The aim is to find the biaxial strain in the (001) plane at which the strain normal to the plane of YAl8Fe4 (I4/mmm) equals 0.3 % to within 0.1 %. Calculations were performed with PET-OMat-S in UPET. The computed settings are restricted to -1.6, -0.8, +0.8 and +1.6 %.

Starting at -1.6 %, the calculation gives 0.6 %. The value obtained so far is too high, and a crystal that is stretched in a plane usually gets thinner across it. The search therefore moved to -0.8 %, where the result is 0.3 %. This value lies within the tolerance of the target, and the search stops here.